# NiPdIr2Si4 (Pm): share of Si replaced by Ge required for a given mean nearest-neighbour distance

Problem: at which share of Si replaced by Ge does the mean nearest-neighbour distance of NiPdIr2Si4 (Pm) reach 2.42 Å, within 0.01 Å? Calculations with MACE-MPA-0 in MACE answer this. The calculations are restricted to the settings 0, 25, 50, 75 and 100 %.

Starting at 75 % gives 2.45 Å. The value lies above the target. With only one run, the direction is unknown, so 25 % is tried next. It yields 2.40 Å.

A straight line through the last two runs reaches the target at about 45 %. The nearest available setting is 50 %, which gives 2.42 Å. The deviation from the target 2.42 Å is within the tolerance. The search ends here.